The task: find the biaxial strain in the (0001) plane at which ZrTiPb2O6 (R3m) has an in-plane stress of 2.1 GPa, within 0.5 GPa. We calculate with PBEsol in VASP. Here the calculation accepts only a few settings, namely -1.6, -0.8, +0.8 and +1.6 %.

We start with -0.8 % and obtain -2.3 GPa. So far the result is too low. We know that more stretching needs more tensile stress. This points us to +0.8 %, and the run there gives 2.3 GPa. We are now within the tolerance, so no further run is needed. The search takes two runs in total. Exactly 2.1 GPa corresponds, by interpolation between the runs, to about +0.730 %.